Step by step: reaching a chosen strain normal to the plane in CdCO3 (R-3c) by changing the biaxial strain in the (10-10) plane

We want to find the biaxial strain in the (10-10) plane at which CdCO3 (R-3c) has a strain normal to the plane of -1.418 %, allowing 0.100 % either way. Each run is a calculation with PBE in VASP 6.6.1. Runs are available at -1.5, -0.75, +0.75 and +1.5 % and at no other settings.

Starting at -1.5 %, the calculation returns 1.453 %. Our current value is too high. Because a crystal that is stretched in a plane usually gets thinner across it, the next run uses +0.75 %, and the result is -0.699 %. A linear estimate from the last two runs points to about +1.50 %. The nearest setting available is +1.5 %, and there the result is -1.379 %. We are now close enough to the target of -1.418 %, and the search is complete after three runs.